Here we have 8 crystals that contain carbon, and we want the one whose minimum direct gap is 1.381 eV, give or take 0.090 eV. The minimum direct gap of each candidate gets calculated with AM05 in SIESTA, one after the other. One thing to keep in mind is that the structures were relaxed beforehand with a different method, PBEsol.

Each candidate comes with a known mean atomic mass:

```
candidate    structure  mean atomic mass (u)
VGaC2              R3m                  36.2
SiC                R3m                  20.0
CdSiCS            P3m1                  46.1
VAlC2              R3m                  25.5
VInC2              R3m                  47.4
TiSiC2            P3m1                  25.0
SiC        zinc blende                  20.0
VTlC2              R3m                  69.8
```

We can lean on earlier results here. For crystals that contain carbon, a higher mean atomic mass mostly comes with a smaller minimum direct gap. We start with SiC (R3m), whose minimum direct gap comes out as 3.035 eV. The result exceeds the target, and the search turns to a higher mean atomic mass. The choice is CdSiCS, at 46.1 u, which yields 0.757 eV. Taking a straight line through the last two results, the target lands at a mean atomic mass near 39.0 u, so we try VGaC2, at 36.2 u, and get 1.395 eV. That matches 1.381 eV, so the search ends here after three runs.